We want the thickness of a film with (001) faces at which HfO2 (rutile) has a surface energy of 2.20 J/m², to within 0.02 J/m². The runs below use SevenNet-0 in SevenNet 0.13.0. For this question, the choice is limited to 4.9, 8.1, 11.3 and 14.6 Å, since those are the only settings at which runs are possible.

At 8.1 Å, the result is 1.94 J/m². Too low. One run is not enough to know which way to go, so the next run is at 14.6 Å. It gives 1.80 J/m². Wrong direction. The next run is on the other side, at 4.9 Å, and yields 2.20 J/m². That meets the target within the tolerance, which ends the search after three runs.